Calculations with PBE in CP2K 2026.2 are used to locate the biaxial strain in the (001) plane at which the band gap of Al2GaInS5O (P1) equals 0.868 eV to within 0.030 eV. All calculations used structures relaxed beforehand with PBEsol. Runs are available only at -3, -1.5, 0, +1.5 and +3 %.

At −3 %, the starting point, the result is 1.578 eV. The starting run, at the edge of the range, returned a value above the target. This leaves settings on a single side. The run with 0 % follows and yields 1.362 eV. The step helped but did not suffice. At +3 %, further along, the result is 0.888 eV. This is within the tolerance, and the search ends.